### Which share of Zr replaced by Ti sets the density of states near the Fermi level of YZr2Hf (Pmm2) to a given value

Calculations with PBE in Quantum ESPRESSO 7.5 were used to find the share of Zr replaced by Ti at which the density of states near the Fermi level of YZr2Hf (Pmm2) is 1.239 states/eV per atom, within 0.010 states/eV per atom. Only 0, 25, 50, 75 and 100 % can be run, and nothing in between.

First run, at 25 %: 1.162 states/eV per atom. Too low. With a single point the direction is unknown, so a second run at 50 %: 1.235 states/eV per atom. That is within the tolerance of the target, so the search stops here after two runs.